The task was to find a crystal with a minimum direct gap of 3.87 eV, within 0.10 eV, among 11 crystals of space group P-3m1 that contain oxygen. Calculations used PBE0 in VASP 6.6.1, one crystal after another. A prior relaxation with PBEsol supplied the crystal structures. Each candidate came with a known mean atomic mass, shown below.

```json
[
  {"candidate": "YbYAl2O6", "mean atomic mass (u)": 41.19},
  {"candidate": "ScAl2GaO6", "mean atomic mass (u)": 26.46},
  {"candidate": "ScInCu2O4", "mean atomic mass (u)": 43.86},
  {"candidate": "AlGaAg2O4", "mean atomic mass (u)": 47.06},
  {"candidate": "La2O3", "mean atomic mass (u)": 65.16},
  {"candidate": "La2SeO2", "mean atomic mass (u)": 77.76},
  {"candidate": "Y2SeO2", "mean atomic mass (u)": 57.76},
  {"candidate": "AlGa2InO6", "mean atomic mass (u)": 37.72},
  {"candidate": "Lu2SeO2", "mean atomic mass (u)": 92.18},
  {"candidate": "Al2O3", "mean atomic mass (u)": 20.39},
  {"candidate": "ScGaCu2O4", "mean atomic mass (u)": 38.22}
]
```

Earlier results for crystals of space group P-3m1 that contain oxygen showed a pattern. Those with a higher mean atomic mass mostly had a smaller minimum direct gap. This guided the choice.

Al2O3 was calculated first. The minimum direct gap was 7.24 eV. Above the target. A crystal with a higher mean atomic mass was needed. We took La2SeO2 (77.76 u), which gave 4.40 eV. We drew a straight line through the last two results. It reached the target at a mean atomic mass of about 88.47 u. The closest remaining candidate was Lu2SeO2 (92.18 u). It gave 3.88 eV. That result lay within the tolerance. This was the crystal looked for, found after three runs.